Selecting from crystals of space group C2/m that contain bromine by band gap

The aim is to find, among 9 crystals of space group C2/m that contain bromine, one with a band gap of 3.3 eV (tolerance 0.2 eV). Each candidate is calculated in turn with PBEsol in GPAW 26.7.0.

Each candidate's mean nearest-neighbour distance, from earlier calculations:

\begin{tabular}{lr}
\hline
candidate & mean nearest-neighbour distance (Å) \\
\hline
MnH4Br2O2 & 1.403 \\
RbK5Br6 & 3.256 \\
Bi4PBrO4 & 2.401 \\
BaFe2P2Br2 & 2.376 \\
Na3Li3CdBr8 & 2.798 \\
Li4BrCl3 & 2.535 \\
Cs3I2Br & 3.773 \\
Rb12IBr10Cl & 3.488 \\
In2IBr & 3.099 \\
\hline
\end{tabular}

Earlier results for crystals of space group C2/m that contain bromine show that those with a larger mean nearest-neighbour distance mostly have a larger band gap, which guides the choice. The first candidate is Rb12IBr10Cl, with a band gap of 3.8 eV. Above the target, hence RbK5Br6 next, whose mean nearest-neighbour distance of 3.256 Å is smaller. Result: 4.3 eV. Contrary to the rule of thumb, RbK5Br6 moved the result away from the target. The mean nearest-neighbour distance alone does not decide, and the search continues. Since the value is too high, we pick Na3Li3CdBr8 with its smaller mean nearest-neighbour distance (2.798 Å) and obtain 3.3 eV. That matches 3.3 eV within tolerance, and this crystal is the one looked for, found after three runs.